# Selection by effective hole mass within crystals of space group R3m

Which of 11 crystals of space group R3m has an effective hole mass of 0.80 mₑ, to within 0.09 mₑ? To answer this, candidates are calculated one after another with r2SCAN, using VASP 6.6.1. All calculations start from structures that had previously been relaxed with rev-vdW-DF2.

For each candidate, the band gap has been determined in earlier calculations. These values are as follows.

```
candidate  band gap (eV)
GeSb2Te3S           0.40
LaAgNCl             1.95
ScInAsCl            1.52
ZnSnS2              1.14
PbSnS2              1.00
NaPO3               3.36
SnBiSbTe4           0.42
CdSnS2              0.94
AlInAsCl            1.39
GaInAsCl            1.14
AgPO3               1.68
```

For crystals of space group R3m, a larger band gap has mostly been accompanied by a larger effective hole mass in earlier results. This relation is used to direct the search. The search started from ZnSnS2, for which the calculated effective hole mass is 0.66 mₑ. Since the value falls short of the target, the next candidate was chosen with a larger band gap. This is AlInAsCl, at 1.39 eV, and the result was 0.78 mₑ. This identifies the crystal sought, and no further candidates need to be examined.